The question is at which share of Mg replaced by Zn the lattice parameter a of MgSiN2 (Pna2_1) reaches 5.3021 Å, within 0.0020 Å. I answer it with PBE calculations in Quantum ESPRESSO 7.5. I can run the calculations only at the following settings: 0, 25, 50, 75 and 100 %.

I start at 75 %. The result is 5.2887 Å. The value is below the target, and one run does not show the direction. A second run at 50 % gives 5.2935 Å.

Drawing a straight line through the last two runs puts the target at roughly 5 %. I take 0 %, the nearest available, and get 5.3126 Å. A straight line through the last two runs reaches the target at about 27 %. The nearest available setting is 25 %, which gives 5.3033 Å. That meets the target of 5.3021 Å within the tolerance, and the search ends after four runs.